The question for TiMo7 (C2/m) is at which strain along [001] under uniaxial stress its mean nearest-neighbour distance reaches 2.643 Å, within 0.004 Å. We are answering it with EAM calculations in LAMMPS. We can carry out the calculations at -3, -2, -1 and 0 %, and at no other settings.

At 0 %, the starting point, the result is 2.719 Å. Our current value is too high, and stretching a crystal usually moves its atoms apart. That tells us which side to search, so the next setting was -2 %, giving 2.670 Å. A linear estimate from the last two runs points to about -3.1 %. The nearest available setting is -3 %, and it gives 2.644 Å. We are now within the tolerance of the target, so no further runs are needed. In total the search took three runs.